For Ti2Ag (I4/mmm), the biaxial strain in the (001) plane is to be found at which the Fermi velocity comes to 3.59 ×10⁵ m/s, with a tolerance of 0.04 ×10⁵ m/s. The runs are done with PBEsol in the unnamed code. Only the settings -1.5, 0, +1.5 and +3 % can be used for the runs.

A starting run at 0 % yields 3.29 ×10⁵ m/s. The value is too low. Since the direction is not yet known, −1.5 % is tried next, and 3.14 ×10⁵ m/s is obtained. From a straight line through the last two results, the target is expected near +3.0 %. The run is made at +3 % and gives 3.87 ×10⁵ m/s. About +1.3 % is obtained as a linear estimate from the last two runs. +1.5 % is the nearest setting available, and 3.59 ×10⁵ m/s is found there. This result is accepted, as it falls within the tolerance of the target. The search required four runs.

A complete list of the runs described above is given in the following table, in order of execution.

| strain (%) | mean Fermi velocity (×10⁵ m/s) |
|---|---|
| 0 | 3.29 |
| −1.5 | 3.14 |
| 3 | 3.87 |
| 1.5 | 3.59 |